The band gap of SnO (P4/nmm) should come to 0.546 eV (tolerance 0.090 eV). The number of layers is varied, and each setting is calculated with PBE+D3(BJ) in VASP. Runs can be done only at 1, 2, 3 and 4 layers.

Starting at 4 layers, the calculation gives 0.279 eV.

Too low on the first run, which already used an extreme setting. The remaining choices all lie on one side. Trying 3 layers: 0.496 eV. Target reached, and the search ends after two runs.